In this example we search 10 crystals that contain tungsten for one with a maximum zone-centre phonon frequency without LO shift of 324.8 cm⁻¹, within 20.0 cm⁻¹. Each candidate's maximum zone-centre phonon frequency without LO shift is calculated in turn with r2SCAN in VASP.

Before we begin, it helps to look at the volume per atom of each candidate, known from earlier calculations.

```
candidate,structure,volume per atom (Å³)
WC,rock salt,10.4
InWO4,Cmmm,12.1
TaW3,Cu3Au type,16.8
HfWSi,Pnma,16.4
TiW,CsCl type,15.9
AlCu2W,P4/mmm,13.1
TaWGe2,P4/mmm,17.3
NiW2,fluorite,15.6
WSe3,ReO3 type,29.5
WSi3C4,P3m1,11.0
```

We can use earlier results for crystals that contain tungsten here: those with a larger volume per atom mostly have a lower maximum zone-centre phonon frequency without LO shift, so this guides the choice.

The first candidate is TiW. Its maximum zone-centre phonon frequency without LO shift comes out as 247.0 cm⁻¹. That is too low, so we pick a crystal with a smaller volume per atom: AlCu2W, whose volume per atom is 13.1 Å³. It gives 312.1 cm⁻¹. This is within the tolerance, so this crystal is the one we were looking for.